This section determines the share of Lu replaced by Sc at which Lu8Te (P-62m) has a lattice parameter a of 8.986 Å, to within 0.030 Å, using SevenNet-0 calculations in SevenNet 0.13.0. Only a fixed set of settings could be run, namely 0, 37.5, 62.5, 87.5 and 100 %.

The first run, at 87.5 %, gave 8.558 Å. As the result was below the target and its direction of change was not yet known, I tried 100 % next and obtained 8.488 Å. The last two runs, joined by a straight line, point to about 11 %. I therefore calculated at 0 % and obtained 8.998 Å. With this value inside the tolerance, I ended the search, having made three runs.